### Setting the thickness of a film with (110) faces to match a wanted minimum direct gap for LaSO (Cmce)

Goal of this workflow: a minimum direct gap of 2.04 eV (within 0.02 eV) for LaSO (Cmce), reached by adjusting the thickness of a film with (110) faces. Each run is a PBEsol calculation in the unnamed plane-wave code. Calculations are possible at 5.4, 8, 10.7 and 13.4 Å, and at no other settings.

To begin, we calculate at 10.7 Å. The result is 1.85 eV. Too low so far. A second run at 13.4 Å will show which direction to take, and it gives 1.76 eV.

The step took us in the wrong direction, so the next run is at 5.4 Å, on the opposite side. The result is 2.10 eV. Since the runs at 5.4 Å and 10.7 Å bracket the target, the next run is at 8 Å, in between. The result is 2.04 eV. That is close enough to 2.04 eV, and the search ends after four runs.